# Finding the biaxial strain in the (100) plane that gives SnO2 (rutile) a chosen volume per atom

The aim is to find the biaxial strain in the (100) plane at which the volume per atom of SnO2 (rutile) reaches 11.79 Å³, within 0.01 Å³. Calculations with rigid-ion Morse in LAMMPS answer this. Each calculation must use one of the settings -2.25, -1.5, -0.75 and 0 %. Settings outside this list are not available.

The first run, at 0 %, gives 11.97 Å³. The last result was too high. The correction follows from the fact that stretching a crystal usually gives it more volume. The next run was made at -0.75 %. This gave 11.88 Å³. Following a straight line through the two latest results, the target should lie near -1.50 %. The run is made at -1.5 % and yields 11.79 Å³. This value is within the tolerance. The search ends after three runs.